Screening crystals of two elements by basal-plane Drude plasma energy

We look for a crystal among 10 crystals of two elements with a basal-plane Drude plasma energy of 7.120 eV, to within 0.300 eV. Each candidate is calculated separately, using PBEsol in GPAW 26.7.0. The table below lists the Fermi velocity of every candidate, as known from earlier calculations.

```
candidate  structure  mean Fermi velocity (×10⁵ m/s)
Pt3Ru         P4/mmm                             3.6
VN           WC type                             2.5
NbGa3         I4/mmm                             3.6
PtRh           P-3m1                             3.2
V2Sn          I4/mmm                             3.2
TaMo2         I4/mmm                             7.9
Li2Pd         P6/mmm                             8.3
Nb2W           P-3m1                             5.0
TaB2          P6/mmm                             8.8
Ag3Sn          P-3m1                            11.1
```

Among crystals of two elements, a higher Fermi velocity has mostly gone with a higher basal-plane Drude plasma energy in earlier results, and the search uses this to choose the next candidate.

The first candidate is VN, and its basal-plane Drude plasma energy comes out as 1.774 eV. The target lies above this result, so the search continues with TaB2, which has a higher Fermi velocity of 8.8 ×10⁵ m/s. It yields 9.012 eV. From a straight line through the last two points, the target should lie near a Fermi velocity of 7.2 ×10⁵ m/s. Among the remaining candidates, TaMo2 (7.9 ×10⁵ m/s) is closest, and it yields 7.374 eV. This crystal therefore meets the target of 7.120 eV, and the search is complete after three runs.